**Tuning the density of WGe2 (I4/mmm) by adjusting the pressure**

The question is simple: for which pressure does the density of WGe2 (I4/mmm) come to 11.71 g/cm³, within a margin of 0.01 g/cm³? Calculations with PBE in CP2K 2026.2 supply the answer. The choice is limited, as the calculations can be carried out only at 0, 1.5, 3 and 4.5 GPa.

We begin at 4.5 GPa, which yields 12.01 g/cm³. At this point the value is too high. It is well established that pressure raises the density, so 1.5 GPa is the sensible next step. It gives 11.81 g/cm³. Drawing a straight line through the two most recent results puts the target near 0.0 GPa. We run at 0 GPa, the closest setting on offer, and get 11.71 g/cm³. That lies within the tolerance, and no further runs are needed.